The entropy at 298 K of crystals that contain phosphorus: a search for a given value

This search aimed to find, among 12 crystals that contain phosphorus, one whose entropy at 298 K came within 0.4 J/(K·mol of atoms) of 33.2 J/(K·mol of atoms). Each candidate was calculated in turn with PET-OMAD-S using UPET.

The volume per atom of each candidate was already known from earlier calculations and is listed below.

| candidate | structure | volume per atom (Å³) |
|---|---|---|
| GaIn2P3 | P3m1 | 23.645 |
| Al2InAsP2 | P3m1 | 22.793 |
| InP | P4_2/mnm | 26.816 |
| InP | wurtzite | 25.423 |
| NaCaP | P-62m | 22.177 |
| Ga2SbP | I-42d | 23.792 |
| TaP | I4_1md | 15.448 |
| GaAlP2 | I-42d | 20.293 |
| Al2GaP3 | P3m1 | 20.348 |
| In2AsP | I-42d | 26.769 |
| Al4PN3 | P-43m | 12.655 |
| Ga4As3P | P-43m | 22.021 |

Earlier results for crystals that contain phosphorus showed that those with a larger volume per atom mostly had a higher entropy at 298 K, and this guided the choice of candidates.

The first candidate was NaCaP, whose entropy at 298 K came out as 30.6 J/(K·mol of atoms). The result was too low. A candidate with a larger volume per atom was therefore chosen, Ga2SbP at 23.792 Å³, and it gave 32.9 J/(K·mol of atoms). This was the crystal that had been sought, and the search ended there.